Which of 11 point defects in crystals that contain silver has a defect formation energy of 1.64 eV, within 0.09 eV? To answer this, candidates are calculated one after another using PET-OMat-S in UPET 0.3.1.

The maximum shift of a host atom of each candidate is known from earlier calculations and is listed below.

```
candidate,crystal structure,defect,max. shift of a host atom (Å)
Cd2AgCCl,P4mm,"Cl interstitial, cell of 31 atoms",0.816
BaAgBi,P6_3/mmc,"H interstitial, cell of 25 atoms",0.385
Ni7Ag,Fm-3m,"Ag-on-Ni antisite (next to 2 Ag and 10 Ni), cell of 32 atoms",0.072
AgBiS2,R-3m,"Ag-on-Bi antisite, cell of 28 atoms",0.425
K2AgBi,Cmcm,"Ag-on-Bi antisite, cell of 32 atoms",0.252
Na2AgBi3S6,C2/m,"Bi vacancy (site 1 of 2), cell of 23 atoms",0.697
In2CuAgS4,I-4,"Ag-on-Cu antisite, cell of 32 atoms",0.201
Ti6AgAu,Fm-3m,"Ag-on-Ti antisite, cell of 32 atoms",0.026
AlAgTe2,R-3m,"Li interstitial, cell of 29 atoms",0.236
Cu7AgO4,R-3m,"Cu vacancy (site 3 of 3), cell of 23 atoms",0.205
LiAg3,P6_3/mmc,"Li interstitial, +3% biaxial strain in the (0001) plane, cell of 25 atoms",1.038
```

Previous results show a tendency, within point defects in crystals that contain silver, for a larger maximum shift of a host atom to go with a higher defect formation energy. This informs the order in which candidates are examined.

The first candidate is the H interstitial in BaAgBi, whose defect formation energy comes out at 0.32 eV.

The result lies below the target. The next choice, the Cl interstitial in Cd2AgCCl, has a larger maximum shift of a host atom of 0.816 Å and gives 0.63 eV.

With the value below the target, a candidate with a larger maximum shift of a host atom is needed, and the Li interstitial in LiAg3 (1.038 Å) gives 1.62 eV.

At 1.62 eV, the Li interstitial in LiAg3 satisfies the target of 1.64 eV, so the search is complete after three runs.